PBEsol calculations in VASP locate the pressure that gives GeSn4Te3S2 (I4mm) a lattice parameter c of 30.020 Å, within 0.020 Å. We can run calculations only at 0, 0.5, 1 and 1.5 GPa.

A first calculation at 0 GPa returns 30.170 Å. The current result is too high, and pressure usually shortens the lattice parameters. The search therefore tries 0.5 GPa next and obtains 30.016 Å.

That result meets the tolerance, and the search ends after two runs. Interpolation places exactly 30.020 Å at about 0.487 GPa.